For AlInAs2 (P-4m2), we look for the biaxial strain in the (001) plane that gives a band gap of 0.683 eV within 0.005 eV. The band gap is calculated with PBEsol, using GPAW. For this question, the set of allowed settings is fixed: -2.4, -1.2, 0, +1.2 and +2.4 %.

The first setting tried is 0 %, which gives 0.657 eV. Too low. A single run does not say which way to change the setting, so the next run is at +1.2 %. It gives 0.627 eV. A linear estimate from the last two runs puts the target near −1.0 %. We use the closest available setting, −1.2 %. It gives 0.680 eV. The result meets the target of 0.683 eV within the tolerance. The search stops here.

Here are all the runs from the steps above, in the order in which they were made.

```
strain (%)	band gap (eV)
0	0.657
1.2	0.627
-1.2	0.680
```